Which of the crystals of space group P4mm that contain fluorine has the wanted lattice parameter a

There are 15 crystals of space group P4mm that contain fluorine to choose from, and the goal is a lattice parameter a of 4.507 Å within 0.030 Å. Candidates are calculated in turn with PET-MAD-S 1.6 in UPET. The following list gives the mean atomic mass of each candidate, known in advance.

<table>
<tr><th>candidate</th><th>mean atomic mass (u)</th></tr>
<tr><td>SnPbI2F2</td><td>103</td></tr>
<tr><td>Ba2BrClF2</td><td>71</td></tr>
<tr><td>La2SbClF2</td><td>79</td></tr>
<tr><td>SnPbCl2F2</td><td>72</td></tr>
<tr><td>Ba2Cd2BiAsF2</td><td>103</td></tr>
<tr><td>Pb2BrClF2</td><td>95</td></tr>
<tr><td>Ba2Zr2N3F3</td><td>56</td></tr>
<tr><td>Zr2Ge2PF</td><td>63</td></tr>
<tr><td>Ba2IBrF2</td><td>87</td></tr>
<tr><td>BaSrZn2N2F2</td><td>53</td></tr>
<tr><td>SnPbBr2F2</td><td>87</td></tr>
<tr><td>La2AsClF2</td><td>71</td></tr>
<tr><td>La2BiClF2</td><td>93</td></tr>
<tr><td>BaSrCu2S2F2</td><td>57</td></tr>
<tr><td>CsTlBrF</td><td>109</td></tr>
</table>

The choice follows a trend seen in earlier results for crystals of space group P4mm that contain fluorine: those with a higher mean atomic mass mostly have a larger lattice parameter a as well. The first candidate is BaSrZn2N2F2, with a lattice parameter a of 3.735 Å. To bring the value up, the next candidate has a higher mean atomic mass: SnPbI2F2 (103 u). The result is 4.180 Å. That is too low, so the next pick has a higher mean atomic mass: CsTlBrF, with 109 u. It gives 4.487 Å. That matches the target within the tolerance, so the search stops with this crystal.